The aim here is to find the pressure at which Ir2Si (P6_3/mmc) has a maximum zone-centre phonon frequency without LO shift of 391 cm⁻¹, give or take 2 cm⁻¹. Each run uses LDA in SIESTA. The available settings are limited to 0, 5, 10 and 20 GPa.

The search opens with a run at 0 GPa. The result is 372 cm⁻¹. Run one used an extreme setting, and its value was too low. That leaves settings on one side only, and 5 GPa comes next, giving 383 cm⁻¹.

Using a straight line through the two latest runs, the estimate is about 8.6 GPa. The nearest setting available is 10 GPa. Result: 392 cm⁻¹. This result is within tolerance, and the search is done.